The aim here is to find, among 10 crystals that contain magnesium, one with a bulk modulus of 69.0 GPa to within 4.0 GPa. Each candidate is calculated in turn using SevenNet-l3i5 in SevenNet 0.13.0.

For reference, the following table lists the formation energy of each candidate, taken from earlier calculations.

| candidate | structure | formation energy (eV/atom) |
|---|---|---|
| MgScGe | P6_3/mmc | -0.433 |
| Mg2ZnCdO4 | R3m | -1.901 |
| MgZnAl4O8 | Cm | -2.657 |
| Mg2Bi3SbO12 | Cmm2 | -1.366 |
| MgZnSiO4 | I2_12_12_1 | -2.402 |
| Mg4TeSeS2 | Cm | -1.211 |
| MgZnCdO3 | P-3m1 | -1.641 |
| BaMgGe | half-Heusler | -0.378 |
| Mg2Ge3O8 | P6_3mc | -1.983 |
| MgScInC | P-6m2 | -0.169 |

Among crystals that contain magnesium, earlier results indicate that the formation energy and the bulk modulus tend to move in opposite directions. This is used to guide the choice.

The first candidate is MgZnSiO4, with a bulk modulus of 118.1 GPa. Since the result is above the target, the next candidate should have a higher formation energy. We pick MgZnCdO3 (-1.641 eV/atom), which gives 149.2 GPa. Here the trend fails: MgZnCdO3 lands further from the target, so factors other than the formation energy must play a part. The search goes on. With the result above the target, we try BaMgGe, whose formation energy of -0.378 eV/atom is higher. Its result is 39.4 GPa. The last two results, joined by a straight line, suggest a formation energy of about -0.718 eV/atom. The closest remaining match is MgScGe, with -0.433 eV/atom, giving 71.4 GPa. That settles it: this is the crystal the search set out to find.